To find a crystal with an ionisation energy of 5.687 eV, within 0.050 eV, among 13 films that contain arsenic, we calculate the ionisation energy of the candidates one by one, with HSE06@PBE in GPAW 26.7.0. The structures used here were not relaxed with the same method. They had been relaxed earlier with PBE. The following table lists the band gap for each candidate, taken from earlier calculations.

```
candidate,crystal structure,film,band gap (eV)
AlAs(110),zinc blende,4.1 Å,2.662
AlGaInAs3(010),Imm2,10.4 Å,1.422
Al6As5P(010),Cm,12.1 Å,1.721
Ga3As2P(010),Imm2,6.0 Å,1.047
Ga2AsP(100),Pmn2_1,7.9 Å,2.206
In2AsP(110),–,"8 Å, As at the surface",1.644
CaCd2As2(11-20),P-3m1,6.7 Å,0.700
Al2GaAs3(100),I-4m2,4.1 Å,2.492
Al2SbAs(11-20),R3m,10.6 Å,1.109
Al2GaAsP2(010),Imm2,5.9 Å,0.963
CaLiAs(10-10),P-62m,18.6 Å,1.455
GaAlAs2(11-20),R3m,6.1 Å,0.931
In2AsN(10-10),–,"8 Å, N at the surface",0.578
```

Earlier results for films that contain arsenic show that those with a larger band gap mostly have a higher ionisation energy, and this guides the choice. Our first choice is AlAs(110). The result is 6.069 eV. That is too high, so we turn to a crystal with a smaller band gap: Ga2AsP(100), whose band gap is 2.206 eV. It gives 5.735 eV. With this crystal the target of 5.687 eV is met, and the search ends after two runs.